Goal: find, among 9 crystals with the fcc structure, a crystal with a linear thermal expansion coefficient at 300 K of 6.23 ×10⁻⁶/K, within 0.40 ×10⁻⁶/K. We run PBEsol in Quantum ESPRESSO 7.5 on one candidate at a time.

The table below collects the Debye temperature of the candidates, as found in earlier calculations.

```json
[
  {"candidate": "Ti", "elastic Debye temperature (K)": 365.9},
  {"candidate": "Ca", "elastic Debye temperature (K)": 216.6},
  {"candidate": "Zr", "elastic Debye temperature (K)": 259.7},
  {"candidate": "Ag", "elastic Debye temperature (K)": 237.3},
  {"candidate": "Ir", "elastic Debye temperature (K)": 448.9},
  {"candidate": "Rh", "elastic Debye temperature (K)": 520.5},
  {"candidate": "Re", "elastic Debye temperature (K)": 410.5},
  {"candidate": "Au", "elastic Debye temperature (K)": 150.3},
  {"candidate": "Hf", "elastic Debye temperature (K)": 226.1}
]
```

Looking at earlier results for crystals with the fcc structure, we see that a higher Debye temperature usually comes with a smaller linear thermal expansion coefficient at 300 K. That tells us where to look.

First up is Hf: 7.41 ×10⁻⁶/K.

Since the result is above the target, we pick Zr with its higher Debye temperature of 259.7 K. That gives 7.29 ×10⁻⁶/K.

Too high. Next is Re, whose Debye temperature is higher at 410.5 K, and it gives 6.38 ×10⁻⁶/K.

This one meets the target of 6.23 ×10⁻⁶/K within the tolerance, which makes it the crystal we were after.